### Setting the mean nearest-neighbour distance of BaNi2As2 (C2/m) by varying the biaxial strain in the (001) plane

Using PBEsol in VASP 6.6.1, we search for the biaxial strain in the (001) plane at which the mean nearest-neighbour distance of BaNi2As2 (C2/m) equals 2.528 Å, give or take 0.001 Å. Calculations are available only at -1.2, 0, +1.2 and +2.4 %, so the answer has to be one of these settings.

The first run, at +1.2 %, gives 2.531 Å. The value so far is too high. Since stretching a crystal usually moves its atoms apart, the next setting to try is 0 %, which gives 2.528 Å. We have thus reached 2.528 Å within the tolerance, and the search finishes here.